Problem: at which strain along [100] under uniaxial stress does the mean nearest-neighbour distance of Y3Sc2InN6 (P2/m) reach 2.318 Å, within 0.001 Å? I answer this with PET-OMat-S+D3(BJ) calculations in UPET. Only the following settings can be computed: -1.5, -0.75, 0, +0.75 and +1.5 %.

I start at 0 %, which gives 2.322 Å. −0.75 % is the next setting I try, because the value is too high and stretching a crystal usually moves its atoms apart. It yields 2.318 Å. This satisfies the tolerance, so no further run is needed.